The search covers 10 films that contain oxygen, with the goal of an electron affinity of 6.3 eV within 0.1 eV. One candidate at a time is calculated with LDA, run in GPAW. Structural relaxation was carried out in advance with PBEsol, and the values were calculated for those structures.

For each candidate, the band gap has been computed before. The following table lists these values.

```
candidate         crystal structure                     film  band gap (eV)
MgZnCdO3(100)                  Imm2                    5.0 Å            1.1
HfTiO4(100)                 P-42_1m                    9.4 Å            2.9
Li2NbBiO6(11-20)                R-3                    7.8 Å            0.9
HfO2(100)                  P4_2/nmc                    8.9 Å            3.2
Hf2SeO3(001)                      –  10 Å, Se at the surface            2.0
ZrHfO4(010)                  P2_1/m                    3.6 Å            3.5
Sc2Si2O7(110)                  C2/m                   10.1 Å            4.1
GeO2(0001)                   P3_121                    5.7 Å            2.1
TiO2(100)                      C2/m                   11.7 Å            2.8
Cd2As2O7(110)                  C2/m                   16.4 Å            1.7
```

The search is guided by a trend seen in earlier results for films that contain oxygen, where a larger band gap mostly comes with a smaller electron affinity.

1. The first candidate is Sc2Si2O7(110), and its electron affinity comes out as 3.4 eV.
2. The result lies below the target, so the next choice is Hf2SeO3(001), with a smaller band gap of 2.0 eV. This gives 4.4 eV.
3. The value is below the target. The next candidate therefore has a smaller band gap: Li2NbBiO6(11-20), at 0.9 eV, gives 6.4 eV.

This is the crystal the search was looking for, so no further candidates need to be checked.